### The biaxial strain in the (110) plane needed for a chosen density in AlP (zinc blende)

Target: a density of 2.40 g/cm³ for AlP (zinc blende), with a tolerance of 0.01 g/cm³. We vary the biaxial strain in the (110) plane and calculate each case with PBEsol in VASP. Any run has to use one of -1.6, -0.8, 0, +0.8 and +1.6 %. Settings in between are not available.

At 0 % the result is 2.35 g/cm³. The value so far is too low. Since stretching a crystal usually lowers its density, the next setting to try is −0.8 %, and it gives 2.38 g/cm³.

A linear estimate through the last two runs points to about −1.33 %. We run the nearest setting, −1.6 %, and obtain 2.40 g/cm³. This is close enough to 2.40 g/cm³, within the tolerance. The search ends after three runs.